Among crystals with the rock-salt structure that contain nitrogen, one crystal with the wanted elastic constant C12

Among 12 crystals with the rock-salt structure that contain nitrogen, the search is for a crystal with an elastic constant C12 of 160.37 GPa, allowing 3.00 GPa. Each candidate's elastic constant C12 is computed in turn with PET-OMat-S in UPET 0.3.1. The table below lists the candidates together with their formation energy, as obtained in earlier calculations.

| candidate | formation energy (eV/atom) |
|---|---|
| AlN | −1.290 |
| VN | −1.039 |
| InN | 0.249 |
| ZrN | −1.816 |
| TbN | −1.730 |
| NbN | −0.901 |
| LuN | −1.938 |
| GaN | −0.045 |
| TiN | −1.783 |
| LaN | −1.374 |
| YN | −1.789 |
| ScN | −1.972 |

Previous results for crystals with the rock-salt structure that contain nitrogen reveal that the formation energy and the elastic constant C12 tend to rise together, those with a higher formation energy mostly having a higher elastic constant C12. This helps to narrow the search.

1. Beginning with AlN, the elastic constant C12 is found to be 151.79 GPa.
2. The result falls short of the target, and the search turns to a higher formation energy. The choice is VN, at −1.039 eV/atom, which yields 138.01 GPa.
3. Contrary to expectation, VN lies further from the target. The formation energy alone does not decide the outcome, and the search goes on. Since the value is too low, the next candidate should have a higher formation energy. NbN, with −0.901 eV/atom, gives 129.96 GPa.
4. Here the rule of thumb fails: NbN moves the result away from the target, showing that the formation energy does not tell the whole story. The search carries on. Since the value is too low, the next candidate should have a higher formation energy. GaN, with −0.045 eV/atom, gives 159.02 GPa.

This crystal fulfils the requirement, and no further candidates need to be examined.